We look for a crystal among 10 crystals of three elements with a Debye temperature of 258 K, to within 10 K. Each candidate is calculated separately, using LDA in Quantum ESPRESSO 7.5.

We start from the volume per atom of the candidates, taken from earlier calculations and collected in the table below.

```
candidate                  volume per atom (Å³)
Zn4Te3Se (P-43m)                           25.6
Al4Sb3As (P-43m)                           26.8
Mg3ZnO4 (P4/mmm)                            9.1
NaAgCl2 (P4/mmm)                           19.6
AlIn2As3 (P-3m1)                           20.6
PtRhSi (half-Heusler)                      14.3
ScNiAs (half-Heusler)                      15.4
TiNiGe (half-Heusler)                      14.2
SiPbO3 (cubic perovskite)                   9.9
ScPb3S4 (Pm-3m)                            23.1
```

Among crystals of three elements, a larger volume per atom has mostly gone with a lower Debye temperature in earlier results, and the search uses this to choose the next candidate.

For the first candidate, SiPbO3, the calculation gives 591 K.

That is too high, so the next candidate has a larger volume per atom: AlIn2As3, with 20.6 Å³. It gives 259 K.

Since this matches 258 K within the tolerance, the search ends with this crystal.